Calculations with PBEsol in VASP were run on 11 crystals of space group Cm, one at a time, to find one whose shear modulus reached 17.01 GPa within 3.00 GPa.

Known from previous calculations, the mean nearest-neighbour distance of the candidates was as follows.

<table>
<tr><th>candidate</th><th>mean nearest-neighbour distance (Å)</th></tr>
<tr><td>Na2MgSnSe3S</td><td>2.5477</td></tr>
<tr><td>Al3InN4</td><td>1.9202</td></tr>
<tr><td>Al3Ga3Sb2As3P</td><td>2.4487</td></tr>
<tr><td>Ba2Mg4SbAs3</td><td>2.8338</td></tr>
<tr><td>MgGeO3</td><td>1.8315</td></tr>
<tr><td>GaAgHg2SeS3</td><td>2.3956</td></tr>
<tr><td>In4N3Cl3</td><td>2.2142</td></tr>
<tr><td>B6Sb5As</td><td>2.1798</td></tr>
<tr><td>Cd4TeSeS2</td><td>2.5837</td></tr>
<tr><td>Rb2KNaS6</td><td>2.5124</td></tr>
<tr><td>Al2GaIn2P5</td><td>2.3968</td></tr>
</table>

The next candidate was chosen using earlier results for crystals of space group Cm, in which a larger mean nearest-neighbour distance mostly came with a lower shear modulus. The search began with Al2GaIn2P5. Result: 40.73 GPa. Since the value was too high, the next candidate needed a larger mean nearest-neighbour distance. Cd4TeSeS2, at 2.5837 Å, was run and gave 15.07 GPa. Its result lay within the tolerance, so this was the crystal looked for. The search ended after two runs.